I search for the strain along [0001] under uniaxial stress that brings the transverse strain of ScGaCu2O4 (P-3m1) to 0.604 % ± 0.060 %, calculating with PBEsol in VASP. Available settings: -1.6, -0.8, +0.8 and +1.6 %. Calculations at other settings are not possible.

At +1.6 %, the result is -0.553 %. The value so far is too low. Since a crystal that is stretched in one direction usually shrinks across it, I moved to +0.8 %, which gives -0.286 %. The linear estimate from the last two runs is about -1.87 %. I run the closest setting, -1.6 %, and get 0.621 %. It matches the target of 0.604 % within the tolerance. Search complete.